### The density of MgAl2Se2S2 (R-3m) as a function of biaxial strain in the (0001) plane

Calculations with MACE-MPA-0+D3(BJ), run in MACE, were set up to find the biaxial strain in the (0001) plane at which the density of MgAl2Se2S2 (R-3m) reached 3.290 g/cm³, give or take 0.006 g/cm³. Only a fixed set of settings was available for the simulations: -2.4, -1.6, -0.8 and 0 %.

The search began at 0 %, which gave 3.212 g/cm³. With the current value too low, the search drew on a basic fact: stretching a crystal usually lowers its density. Following it, the next run was made at -0.8 % and gave 3.251 g/cm³. Fitting a straight line to the last two runs gave an estimate of about -1.60 %. The closest available setting was -1.6 %, and it yielded 3.290 g/cm³. That was close enough to 3.290 g/cm³, and the search ended after three runs.

The table that follows records all the runs in the order they took place.

| strain (%) | density (g/cm³) |
|---|---|
| 0 | 3.212 |
| -0.8 | 3.251 |
| -1.6 | 3.290 |